The question was which of these 16 crystals of two elements has a minimum direct gap of 2.03 eV, give or take 0.20 eV. I ran the candidates one by one with optB86b-vdW in VASP 6.6.1. I didn't relax the structures with the method used here. They had been relaxed with r2SCAN beforehand. Each candidate's mean atomic mass was already available:

<table>
<tr><th>candidate</th><th>structure</th><th>mean atomic mass (u)</th></tr>
<tr><td>PbTe</td><td>P6_3/mmc</td><td>167.40</td></tr>
<tr><td>Si3Ge</td><td>Pmn2_1</td><td>39.22</td></tr>
<tr><td>Al4Br7</td><td>R-3m</td><td>60.66</td></tr>
<tr><td>Si3Ge5</td><td>R3m</td><td>55.93</td></tr>
<tr><td>In4Br7</td><td>R-3m</td><td>92.60</td></tr>
<tr><td>TiO2</td><td>Pnma</td><td>26.62</td></tr>
<tr><td>AlN</td><td>wurtzite</td><td>20.49</td></tr>
<tr><td>Al2O3</td><td>Cmcm</td><td>20.39</td></tr>
<tr><td>GeTe</td><td>P6_3/mmc</td><td>100.11</td></tr>
<tr><td>SiO2</td><td>P6_222</td><td>20.03</td></tr>
<tr><td>FeS2</td><td>Pnnm</td><td>39.99</td></tr>
<tr><td>Ga4Br7</td><td>R-3m</td><td>76.20</td></tr>
<tr><td>Al2O3</td><td>Cmc2_1</td><td>20.39</td></tr>
<tr><td>BaO2</td><td>I4/mmm</td><td>56.44</td></tr>
<tr><td>SiGe5</td><td>P3m1</td><td>65.21</td></tr>
<tr><td>ZnTe</td><td>zinc blende</td><td>96.49</td></tr>
</table>

For crystals of two elements, earlier results show a clear trend. A higher mean atomic mass usually means a smaller minimum direct gap. So I picked candidates with that in mind. The first candidate was Al4Br7. Its minimum direct gap came out at 2.46 eV. That is too high, so I picked a crystal with a higher mean atomic mass: Ga4Br7, at 76.20 u. It gave 2.07 eV. This one fits, so I stopped here.